Biaxial strain in the (001) plane as a handle on the mean nearest-neighbour distance of CsTlCl3 (Fm-3m)

I looked for the biaxial strain in the (001) plane that brings the mean nearest-neighbour distance of CsTlCl3 (Fm-3m) to 2.9380 Å, within 0.0030 Å, using SevenNet-l3i5 in SevenNet. The calculations can only be done at -3, -2, -1 and 0 %. Any answer has to come from that set.

I started at 0 % and got 2.9555 Å.

The value so far is too high. Since stretching a crystal usually moves its atoms apart, the next setting to try is -1 %, which gave 2.9383 Å.

Good enough, as it's inside the tolerance, and the search ends there.